# Selection of crystals of space group P2 by lattice parameter a

Starting from 8 crystals of space group P2, candidates were calculated one by one with rev-vdW-DF2 in VASP 6.6.1 to find one with a lattice parameter a of 6.0407 Å, within 0.0200 Å. Each candidate's mean atomic mass was known beforehand, as listed here.

```json
[
  {"candidate": "ZrTi2SnS8", "mean atomic mass (u)": 47},
  {"candidate": "ZrHfCl8", "mean atomic mass (u)": 55},
  {"candidate": "ZrPt2SnS8", "mean atomic mass (u)": 71},
  {"candidate": "ZrTa2SnS8", "mean atomic mass (u)": 69},
  {"candidate": "ZrMo2SnS8", "mean atomic mass (u)": 55},
  {"candidate": "WSiGeO6", "mean atomic mass (u)": 42},
  {"candidate": "Hg4TeSO8", "mean atomic mass (u)": 78},
  {"candidate": "ZrHf2TiSe8", "mean atomic mass (u)": 94}
]
```

Earlier results for crystals of space group P2 showed that those with a higher mean atomic mass mostly had a larger lattice parameter a. This guided the choice of candidates. First, WSiGeO6 was calculated, giving 5.3855 Å. This was too low, so a crystal with a higher mean atomic mass came next: Hg4TeSO8, with a mean atomic mass of 78 u. It gave 6.4493 Å. From the last two results, a straight line pointed to a mean atomic mass of about 64 u. The remaining crystal closest to this was ZrTa2SnS8, with 69 u. Its result was 5.7046 Å. A linear estimate from the last two results placed the target near a mean atomic mass of 73 u. The closest remaining candidate was ZrPt2SnS8, at 71 u, which gave 6.0371 Å. With this, the crystal matching 6.0407 Å had been found, after four runs.